Among 9 crystals that contain indium, we look for a minimum direct gap of 1.31 eV, within 0.04 eV. Calculations with PBEsol+D3(BJ) in GPAW test the candidates one after another. Each crystal structure was first relaxed with PBEsol, then used in these calculations.

Known beforehand is the mean atomic mass of each candidate:

<table>
<tr><th>candidate</th><th>structure</th><th>mean atomic mass (u)</th></tr>
<tr><td>In6AsP5</td><td>Pm</td><td>77</td></tr>
<tr><td>InAlSb2</td><td>P3m1</td><td>96</td></tr>
<tr><td>Al2InP3</td><td>P3m1</td><td>44</td></tr>
<tr><td>GaInP2</td><td>R3m</td><td>62</td></tr>
<tr><td>Ga5InAs3P3</td><td>Cm</td><td>65</td></tr>
<tr><td>Al2InAs3</td><td>P3m1</td><td>66</td></tr>
<tr><td>Al2InSb3</td><td>P3m1</td><td>89</td></tr>
<tr><td>Al2InSbN4</td><td>Pm</td><td>43</td></tr>
<tr><td>GaIn4P5</td><td>Imm2</td><td>68</td></tr>
</table>

Among crystals that contain indium, a higher mean atomic mass mostly goes with a smaller minimum direct gap. Earlier results show this. We use it to pick the next candidate.

1. The first candidate is Ga5InAs3P3. Its minimum direct gap comes out at 0.69 eV.
2. This falls short. A lower mean atomic mass should help, so Al2InSbN4 is tried. Its mean atomic mass is 43 u, its result 1.31 eV.

It meets the tolerance. This crystal is the answer, found after two runs.